Tuning the density of NaHg (Cmcm) by pressure

For NaHg (Cmcm), the pressure is varied until the density is within 0.1 g/cm³ of 7.9 g/cm³. The runs use PBEsol in VASP. The available settings are limited to 0, 1, 2, 3 and 4 GPa.

At 4 GPa, the first calculation gives 8.7 g/cm³. The last result is too high. Given that pressure raises the density, the search moves to 2 GPa. This setting yields 8.3 g/cm³.

The last two runs define a straight line that meets the target at about 0.0 GPa. Running at the nearest available setting, 0 GPa, gives 7.5 g/cm³. A straight line through the last two runs reaches the target at about 1.0 GPa. The nearest available setting is 1 GPa, which gives 7.9 g/cm³. This meets the target within the tolerance. The search ends after four runs.